### Tuning of AlPt (P2_13) toward a target melting point by means of the pressure

Runs at different values of the pressure were performed with r2SCAN in VASP in order to bring the melting point of AlPt (P2_13) to 2241.71 K, within 30.00 K. Melting was simulated with a machine-learned potential, and the result corrected to r2SCAN. The set of settings for which runs are possible is limited to 0, 3, 6, 9 and 12 GPa.

The first calculation, at 0 GPa, gives 1637.09 K. With the first run placed at the extreme setting and its value too low, all remaining candidates lay on one side. Of these, 3 GPa was calculated next and yielded 1787.44 K. The last two runs define a straight line that meets the target near 12.1 GPa. The closest setting that can be used is 12 GPa, which gives 2221.96 K. With 2221.96 K at 12 GPa, the target is met. In total, three runs were required.